Pb2TeSe (Pm): volume per atom as a function of biaxial strain in the (010) plane

This entry seeks the biaxial strain in the (010) plane at which Pb2TeSe (Pm) has a volume per atom of 31.559 Å³. A deviation of 0.100 Å³ is accepted. The runs use PBE in VASP. The permitted settings are -3, -1.5, 0, +1.5 and +3 %. Runs at other settings are not possible.

The first run, at 0 %, gives 32.855 Å³.

The value so far is too high. It is known that stretching a crystal usually gives it more volume. The next setting is chosen on the side this points to. That setting is -1.5 %. It gives 32.194 Å³.

A straight line through the last two runs reaches the target at about -2.9 %. The nearest available setting is -3 %. It gives 31.558 Å³.

This is close enough to the target. No further runs are needed.